## Selecting a crystal with a target minimum direct gap from crystals that contain chlorine

The aim is to identify, among 11 crystals that contain chlorine, one with a minimum direct gap of 3.395 eV within 0.200 eV, and to this end the candidates are calculated one at a time with LDA (VWN) in FLEUR. Before these calculations were carried out, the crystal structures had been relaxed with a different method, r2SCAN+D3(BJ). Each candidate's mean atomic mass is available beforehand and is given in the following table.

```
candidate           mean atomic mass (u)
BeCl2 (Ibam)                        26.6
AlCl3 (C2/m)                        33.3
AuCl3 (P2_1/c)                      75.8
BeCl2 (fluorite)                    26.6
La2GeCl2 (R-3m)                     84.3
Cd3Br4Cl2 (P-1)                     80.9
Cd3Bi2S2Cl8 (C2/m)                  73.5
LiBiSCl2 (Cmcm)                     63.8
Zn3CdCl8 (R-3m)                     49.3
CdCl2 (R-3m)                        61.1
CuBiSCl2 (Cmcm)                     75.1
```

Earlier results for crystals that contain chlorine show that those with a higher mean atomic mass mostly have a smaller minimum direct gap, and this trend guides the choice of candidates. The first candidate is AlCl3, and its minimum direct gap is calculated to be 5.023 eV. Because the value exceeds the target, Zn3CdCl8 is tried next, since its mean atomic mass of 49.3 u is higher. It returns 3.666 eV. With the value too high, the next choice is CdCl2, which has a higher mean atomic mass of 61.1 u and gives 3.385 eV. The search therefore ends with this crystal, which matches the target of 3.395 eV after three runs.